The 11 crystals that contain arsenic are searched for a band gap of 0.440 eV, within 0.040 eV, by calculating one candidate at a time with PBE+D3 in VASP 6.6.1. Structures had been relaxed with r2SCAN before these calculations.

The table gives the mean atomic mass, already known, for every candidate.

| candidate | structure | mean atomic mass (u) |
|---|---|---|
| Al2GaIn3As6 | Pm | 76.5 |
| Ga2SbAs | Pmm2 | 84.0 |
| AlGa2As3 | Imm2 | 65.2 |
| In4As2PN | R3m | 81.8 |
| GaB2As3 | Imm2 | 52.7 |
| Al2GaSbAs2 | I-4m2 | 65.9 |
| AlGa2As3 | Pm | 65.2 |
| AlGaInAs3 | Pm | 72.7 |
| KAg2AsO4 | I-42m | 49.2 |
| NaLiSn4As4 | P2/m | 80.4 |
| AlIn2As3 | Pm | 80.2 |

For crystals that contain arsenic, earlier results link a higher mean atomic mass mostly to a smaller band gap. The search uses this to choose candidates.

1. The search starts with In4As2PN, whose band gap comes out as 0.000 eV.
2. Too low, hence a lower mean atomic mass. Al2GaSbAs2, at 65.9 u, gives 0.924 eV.
3. The last two results, joined by a straight line, reach the target at a mean atomic mass of about 74.2 u. Of the remaining crystals, AlGaInAs3 with 72.7 u is closest. It gives 0.426 eV.

This crystal meets the target 0.440 eV within the tolerance and ends the search after three runs.